Goal: the biaxial strain in the (0001) plane at which the volume per atom of ZrHfTeSe3 (P3m1) reaches 26.614 Å³, within 0.030 Å³. Calculations use r2SCAN+D3(BJ) in VASP 6.6.1. Calculations can be done for -1.5, -1, -0.5 and 0 % and for no other settings.

First setting -1 %. The value comes out as 26.207 Å³. The value so far is too low. It is known that stretching a crystal usually gives it more volume. So the next setting is 0 %. It gives 26.634 Å³. This lies within the tolerance. The search ends.